We look for the strain along [110] under uniaxial stress that brings the volume per atom of K2S (antifluorite) to 33.90 Å³, with a tolerance of 0.02 Å³, using r2SCAN calculations in VASP 6.6.1. The set of available settings is limited to -1.5, -0.75, 0, +0.75 and +1.5 %.

The first calculation is made at +0.75 % and gives 33.99 Å³.
The current value is too high, and stretching a crystal usually gives it more volume. This points towards 0 %, where the result is 33.89 Å³.
That is within the tolerance, so the search finishes after two runs.
Interpolated between the runs, the value of exactly 33.90 Å³ lies at about +0.075 %.